### Finding the biaxial strain in the (001) plane at which Si5Sn (P2_1/m) has a given strain normal to the plane

We want the strain normal to the plane of Si5Sn (P2_1/m) to be 1.17 %, within 0.10 %. The question is which biaxial strain in the (001) plane gives this. Calculations with r2SCAN+rVV10 in VASP answer it. Calculations are available only at -2, -1, +1 and +2 %.

At +2 %, the first calculation gives -0.94 %. The value so far is too low. We know that a crystal that is stretched in a plane usually gets thinner across it. So the next setting is -1 %, on the side this points to. It gives 0.53 %.

A straight line through the last two runs reaches the target at about -2.3 %. The nearest setting available is -2 %. It gives 1.14 %. This value is close enough to the target of 1.17 %. The search stops here.